The question is which of 14 crystals that contain niobium has a maximum zone-centre phonon frequency without LO shift of 1333.3 cm⁻¹, within 20.0 cm⁻¹. The maximum zone-centre phonon frequency without LO shift is calculated with PET-OMat-S in UPET 0.3.1, one candidate after the other. Earlier calculations give the mean nearest-neighbour distance of every candidate. The values are listed below.

| candidate | mean nearest-neighbour distance (Å) |
|---|---|
| Ti3NbMo4 (P4/mmm) | 2.7544 |
| TaNbS8 (P422) | 2.2477 |
| NbW3Si7Ge (Cm) | 2.6359 |
| TaNbAl10 (P312) | 2.8143 |
| NbWSi2 (R-3m) | 2.5266 |
| Nb2W2C3 (I4/mmm) | 2.1478 |
| Ca2NbFeO6 (Amm2) | 2.0428 |
| Nb2Pd3S8 (Pbam) | 2.3716 |
| ZrNbH4 (R-3m) | 1.9964 |
| HfTaNb2N4 (P4mm) | 2.2202 |
| Nb6AlPt (P-4m2) | 2.6677 |
| TaNb5N6 (Amm2) | 2.2364 |
| Ti3NbC4 (P-43m) | 2.0637 |
| Ti2Nb3Ge3 (P6_3/mcm) | 2.6398 |

The choice follows a trend seen in earlier results for crystals that contain niobium. When the mean nearest-neighbour distance is larger, the maximum zone-centre phonon frequency without LO shift is mostly lower.

The search begins with TaNb5N6, which gives 650.2 cm⁻¹. Below the target, so we move to a smaller mean nearest-neighbour distance. ZrNbH4 has 1.9964 Å and gives 1341.7 cm⁻¹. The search is complete. This is the crystal it was looking for.